The biaxial strain in the (001) plane that gives AlGa2As3 (I-4m2) a chosen mean nearest-neighbour distance

This entry finds the biaxial strain in the (001) plane at which the mean nearest-neighbour distance of AlGa2As3 (I-4m2) reaches 2.464 Å, within 0.002 Å. Calculations with r2SCAN in VASP supply each value. Only the settings -2.4, -1.2, 0, +1.2 and +2.4 % are available for this search.

Starting at 0 %, the calculation gives 2.454 Å. The value so far is too low. Since stretching a crystal usually moves its atoms apart, the search moves to +1.2 %, which gives 2.465 Å. The value falls within the tolerance of the target, which ends the search. The runs, interpolated, reach exactly 2.464 Å at about +1.09 %.